Goal: among 14 crystals that contain lanthanum, find one with a maximum zone-centre phonon frequency without LO shift of 999 cm⁻¹ (tolerance 30 cm⁻¹). Each candidate is calculated separately in SevenNet at the SevenNet-0 level.

The table below gives the mean nearest-neighbour distance of the candidates as found in earlier calculations.

```
candidate	structure	mean nearest-neighbour distance (Å)
LaTa3Pb3O12	R3m	2.0811
LaNbSn2O6	P4/mmm	2.2535
LaSc2AlO6	P-3m1	2.1098
Cs2LiLaI6	Fm-3m	3.2756
LaScO3	P3m1	2.1928
LaTaSi2O8	I-4m2	1.7542
LaH2	fluorite	2.4460
La2FeMoPb2	P-4m2	2.9181
LaTaSn2O6	Pmm2	2.0488
LaMgScO4	I4mm	1.9883
K3LaBr6	Fm-3m	3.2115
La3Au4	R-3	3.0665
LaMgTiO4	I4mm	1.9286
Ba2LaRuO6	R-3	2.1946
```

Among crystals that contain lanthanum, a larger mean nearest-neighbour distance mostly goes with a lower maximum zone-centre phonon frequency without LO shift, according to earlier results. The choice follows this.

First candidate: LaMgScO4, with a maximum zone-centre phonon frequency without LO shift of 771 cm⁻¹. To bring the value up, LaTaSi2O8 is chosen (mean nearest-neighbour distance 1.7542 Å, smaller). Result: 1016 cm⁻¹. That matches. Search done after two runs.